Calculations with HSE06@PBE in GPAW 26.7.0 are carried out at several values of the biaxial strain in the (0001) plane until the minimum direct gap of Na2HCl (R-3m) lies within 0.01 eV of 5.12 eV. All structures used here had first been relaxed with PBEsol. The available runs are limited to the settings 0, +1, +2 and +3 %.

At +2 %, the starting point, the result is 5.06 eV. This is too low, and a single run cannot show which way to move, so a second run is made at +1 %. It gives 5.12 eV. This falls within the tolerance of the target, so the search ends.